## Selecting by maximum zone-centre phonon frequency without LO shift from a set of crystals with the half-Heusler structure

We look for a crystal with a maximum zone-centre phonon frequency without LO shift of 279 cm⁻¹, give or take 6 cm⁻¹, among 11 crystals with the half-Heusler structure. The calculations use MACE-MPA-0 in MACE 0.3.16 and are done for one candidate at a time. The table below lists the volume per atom for each candidate, taken from earlier calculations.

```
candidate  volume per atom (Å³)
HfPtGe                    19.56
HfNiSi                    15.98
AlAgGe                    19.84
NiReAs                    15.15
NbRuSi                    17.74
ScPdSn                    22.33
LaPdSn                    27.66
YPdSn                     25.02
CeSeO                     21.46
TiPtSi                    17.14
ScRhS                     18.14
```

Among crystals with the half-Heusler structure, a larger volume per atom mostly goes with a lower maximum zone-centre phonon frequency without LO shift, according to earlier results. This helps us choose the next candidate.

1. The first candidate is HfNiSi, and its maximum zone-centre phonon frequency without LO shift comes out as 295 cm⁻¹.
2. We are above the target, so we move to TiPtSi, with a larger volume per atom of 17.14 Å³. Its result is 280 cm⁻¹.

This crystal meets the requirement, and we stop here after two runs.